This search addresses the biaxial strain in the (0001) plane at which CrMoS4 (P-6m2) attains a maximum zone-centre phonon frequency without LO shift of 429.29 cm⁻¹ (tolerance 0.50 cm⁻¹), using SevenNet 0.13.0 at the SevenNet-0+D3(BJ) level. Calculations were restricted to -1.2, 0, +1.2 and +2.4 %.

A value of 425.90 cm⁻¹ results from the initial calculation at 0 %.

The result is too low. Since a single run does not indicate which direction to take, a further calculation at +1.2 % is made, yielding 420.62 cm⁻¹.

A straight line through the last two runs reaches the target at about -0.8 %. The nearest available setting, -1.2 %, gives 429.03 cm⁻¹.

The result falls within the tolerance, and the search was terminated at this point.

Every run is reported in the table below in the order in which it was made.

```
strain (%),"max. phonon at Γ, no LO shift (cm⁻¹)"
0,425.90
1.2,420.62
-1.2,429.03
```